Among 9 crystals of space group Im-3m, I searched for one with a minimum optical phonon frequency within 1.0 cm⁻¹ of 108.5 cm⁻¹, calculating the candidates one at a time with EAM in LAMMPS.

The following table shows, for every candidate, the bulk modulus known from earlier calculations.

| candidate | bulk modulus (GPa) |
|---|---|
| Fe4Co3Ni | 172.5 |
| Fe5W3 | 257.4 |
| Fe7Pt | 206.0 |
| Ta5W3 | 229.3 |
| Ta7W | 204.1 |
| Fe4Co3Pt | 219.3 |
| CoW7 | 269.4 |
| Fe4Co3Pd | 184.8 |
| FeMo7 | 233.8 |

Among crystals of space group Im-3m, earlier results show that those with a higher bulk modulus mostly have a higher minimum optical phonon frequency. I used this to guide the choice.

1. I started with Fe7Pt, which gives 102.6 cm⁻¹.
2. Since the result is too low, the next candidate has a higher bulk modulus. I chose Fe4Co3Pt (219.3 GPa), which gives 80.9 cm⁻¹.
3. The result for Fe4Co3Pt moved away from the target, against the rule of thumb, so the bulk modulus is not all that counts. I continue the search. Since the result is too low, the next candidate has a higher bulk modulus. I chose Fe5W3 (257.4 GPa), which gives 104.1 cm⁻¹.
4. The linear estimate from the last two results is a bulk modulus of about 264.6 GPa. Among the remaining crystals, CoW7 with 269.4 GPa is nearest, and its result is 108.1 cm⁻¹.

So this is the crystal that the search was meant to find, reached after four runs.